Finding the share of La replaced by Y that gives La2Zr2O7 (Fd-3m) a chosen volume per atom

At which share of La replaced by Y does the volume per atom of La2Zr2O7 (Fd-3m) reach 14.0 Å³, within 0.1 Å³? Calculations with PBE in CP2K 2026.2 answer this. Calculations are available only at the following settings: 0, 25, 50, 75 and 100 %.

The first run, at 75 %, gives 13.6 Å³. Too low, then. One result alone does not show the direction, so the next run is at 100 %. The result is 13.3 Å³. A linear estimate from the last two runs puts the target at about 42 %. The nearest setting we can use is 50 %, and it gives 14.0 Å³. That is close enough to 14.0 Å³, and the search stops after three runs.

To summarize, the table that follows gives each run in turn, in the order in which they were made.

```
share replaced (%)  volume per atom (Å³)
75                                  13.6
100                                 13.3
50                                  14.0
```